Target: a lattice parameter a of 5.141 Å for BiO2 (P4_2/mnm), tolerance 0.006 Å. Variable: pressure. Calculations: MACE-MPA-0 in MACE. The set of permitted settings is 0, 2, 4 and 8 GPa. Runs outside this set are not possible.

The search starts at 0 GPa, which gives 5.175 Å. Value so far: too high. Known behaviour: pressure usually shortens the lattice parameters. Next setting: 4 GPa, result 5.109 Å.

The last two runs, joined by a straight line, give an estimate of about 2.1 GPa. The next run is at 2 GPa, the nearest setting available, and gives 5.140 Å. The target of 5.141 Å is met within tolerance, and the search stops here.